Searching crystals of four elements for a chosen minimum direct gap

To find which of 12 crystals of four elements reaches a minimum direct gap of 3.16 eV, to within 0.10 eV, the candidates go through LAK calculations in VASP one at a time. These calculations start from structures that had already been relaxed with PBEsol.

The following table lists the known mean atomic mass of each candidate.

```
candidate           mean atomic mass (u)
Al2GaInO6 (Cm)                      33.5
Al3GaInSb5 (Imm2)                   87.4
Ge2SnTe2Se (Cm)                     99.7
LuGa2InO6 (P-3m1)                   52.5
Zn3Be3Se5S (P3m1)                   54.2
NbPb2BiO6 (Pmm2)                    81.2
Y2AlIn2N5 (R-3m)                    50.4
CsRbTiF6 (P3m1)                     42.2
Sc5GaIn2N8 (Cm)                     39.8
Li2NbSbO6 (R3)                      32.5
Y2ScAlO6 (P4/mmm)                   34.6
BaSrZr2O6 (P4/mmm)                  50.3
```

Within crystals of four elements, earlier results link a higher mean atomic mass to a smaller minimum direct gap in most cases. That link steers the choice. The search starts with Li2NbSbO6, whose minimum direct gap turns out to be 3.75 eV. The result lies above the target. We move to a crystal with a higher mean atomic mass, CsRbTiF6 (42.2 u), and get 5.63 eV. Against the rule of thumb, CsRbTiF6 takes us further from the target. The mean atomic mass is evidently not the only thing that counts, and the search continues. Since the result is too high, the search turns to NbPb2BiO6, whose mean atomic mass is higher at 81.2 u. Its result is 2.05 eV. That is too low, so the next candidate should have a lower mean atomic mass: Zn3Be3Se5S, at 54.2 u. It gives 3.16 eV. That is close enough to the target to end the search, after four runs, with this crystal.